Tuning the mean nearest-neighbour distance of NbRh (Pmma) by shear strain between [010] and [100]

The question addressed here is what shear strain between [010] and [100] gives NbRh (Pmma) a mean nearest-neighbour distance of 2.743 Å, allowing a deviation of 0.003 Å. It is answered by calculations with r2SCAN in VASP 6.6.1. Runs can be carried out at 0, +1.5, +3 and +4.5 % and at no other settings.

The value obtained at +4.5 %, the starting point, is 2.689 Å. The value from the first run, taken at an end of the range, was too low. Since the search cannot go further in that direction, it proceeds to +3 %, where the value is 2.707 Å. From a linear estimate based on the last two runs, about 0.0 % is expected to give the target. The calculation is therefore run at 0 % and returns 2.742 Å. This result is close enough to the target, within the stated tolerance, and the search ends at this point.